# Tuning the band gap of SnS2 (Fd-3m) by strain along [001] under uniaxial stress

The aim of this search is to find the strain along [001] under uniaxial stress at which the band gap of SnS2 (Fd-3m) reaches 0.901 eV, within 0.010 eV. Each setting is checked by a calculation with PBEsol in the unnamed code. Runs are possible only at the following settings: -3.6, -2.4, -1.2 and 0 %.

The first run, at 0 %, gives 1.062 eV.

With the starting setting at the edge of what is available and its result above the target, the search can only proceed in one direction. It moves to -2.4 %, where the calculation returns 0.934 eV.

Since the last change helped but fell short, the setting is pushed further to -3.6 %. The result there is 0.877 eV.

The settings -3.6 % and -2.4 % are neighbours among those available, and the target of 0.901 eV lies between their results, yet neither result falls within the tolerance. The closest is -3.6 %, with 0.877 eV. A straight line between the two results reaches the target at about -3.1 %.

For reference, the runs described so far are listed below in the order in which they were performed.

| strain (%) | band gap (eV) |
|---|---|
| 0 | 1.062 |
| -2.4 | 0.934 |
| -3.6 | 0.877 |